Adjustment of share of Nb replaced by Ta to set the volume per atom of NbGe2 (P6_222)

This section finds, by optB88-vdW calculations in CP2K 2026.2, the share of Nb replaced by Ta at which the volume per atom of NbGe2 (P6_222) comes within 0.010 Å³ of 16.848 Å³. Calculations are available only at 0, 33.3, 66.7 and 100 %.

At 0 %, the calculation yields 17.006 Å³.

The value from the first run, taken at the outermost setting, was too high. This left one side of the range open, and 33.3 % was tried next, with the result 16.937 Å³.

By a linear estimate from the two latest runs, the target lies at about 76 %. The run is made at 66.7 %, the nearest possible setting, and gives 16.872 Å³.

Right direction, insufficient step. Continuing to 100 % gives 16.809 Å³.

The search ends without a match. Settings 66.7 % and 100 % are neighbours and their results enclose 16.848 Å³, yet both fall outside the tolerance. Closest: 66.7 %, 16.872 Å³. Interpolated setting for the target: about 79 %.

All runs described above are listed below in the order in which they were carried out.

```
share replaced (%)  volume per atom (Å³)
0                                 17.006
33.3                              16.937
66.7                              16.872
100                               16.809
```